Biaxial strain in the (001) plane required for a given minimum direct gap of AlP (zinc blende)

This memo describes a search for the biaxial strain in the (001) plane at which AlP (zinc blende) has a minimum direct gap of 3.01 eV, with a tolerance of 0.02 eV. The calculations use PBEsol in VASP 6.6.1. Only the following settings can be evaluated: -1, 0, +1 and +2 %.

The first run, at 0 %, gives 3.15 eV.

Since the result exceeds the target and the direction is not yet known, a further run is made at +1 %, giving 3.01 eV.

The result is close enough to the target, and the search stops after two runs.